To find which of 13 crystals with the wurtzite structure has a band gap within 0.200 eV of 2.394 eV, I calculated the candidates in turn with G0W0@PBEsol, using VASP 6.6.1. I should mention that the geometries were relaxed beforehand with PBE.

The mean atomic mass is already known for every candidate, and I list it below.

| candidate | mean atomic mass (u) |
|---|---|
| LiCl | 21 |
| BeS | 21 |
| BeSe | 44 |
| AlAs | 51 |
| ZnS | 49 |
| GeC | 42 |
| CuCl | 49 |
| BN | 12 |
| SnC | 65 |
| CuI | 95 |
| SiC | 20 |
| ZnO | 41 |
| InP | 73 |

I chose with one rule in mind: for crystals with the wurtzite structure, earlier results show the mean atomic mass and the band gap mostly move in opposite directions, so a higher mean atomic mass points to a smaller band gap.

First up was BeS, at 5.086 eV. The result exceeded the target, and a candidate with a higher mean atomic mass was chosen, ZnS at 49 u. This gave 3.182 eV. From a linear estimate based on the last two results, the target should be near a mean atomic mass of 61 u. The closest remaining candidate is SnC, at 65 u, which gave 1.301 eV. The last two points, on a straight line, suggest a mean atomic mass of about 56 u. Among those left, AlAs is nearest with 51 u. It came out at 2.323 eV. AlAs meets the target with 2.323 eV. It took four runs.